Among 9 crystals that contain hafnium, we look for a formation energy of -0.8412 eV/atom with a tolerance of 0.0400 eV/atom. The formation energy of each candidate is calculated with PBE+D3(BJ) in GPAW 26.7.0, one at a time. Before choosing, we collect what is already known. Earlier calculations provide the mean nearest-neighbour distance for each candidate:

\begin{tabular}{lr}
\hline
candidate & mean nearest-neighbour distance (Å) \\
\hline
HfPtTeSe3 (P3m1) & 2.6322 \\
HfPtTe2S2 (Pm) & 2.5319 \\
ZrHf2TiTe8 (P2/m) & 2.8281 \\
HfTiSe2S2 (P3m1) & 2.5214 \\
Hf3SnSe5S3 (P3m1) & 2.6169 \\
HfTeSe (P2/m) & 2.7369 \\
HfNbSe4 (C2/m) & 2.6171 \\
ZrHf2S6 (C2/m) & 2.5418 \\
HfTiBrN2Cl (Pm) & 2.2150 \\
\hline
\end{tabular}

The choice is guided by earlier results for crystals that contain hafnium. In these, the crystals with a larger mean nearest-neighbour distance mostly also have a higher formation energy.

We start with HfTiBrN2Cl, which gives -1.6841 eV/atom.

To raise the result, we choose a larger mean nearest-neighbour distance. The candidate Hf3SnSe5S3 (2.6169 Å) gives -1.2255 eV/atom.

The value is short of the target, so a crystal with a larger mean nearest-neighbour distance comes next. For ZrHf2TiTe8, with 2.8281 Å, the result is -0.8032 eV/atom.

The result lies within the tolerance around the target, which makes this crystal the answer to the search.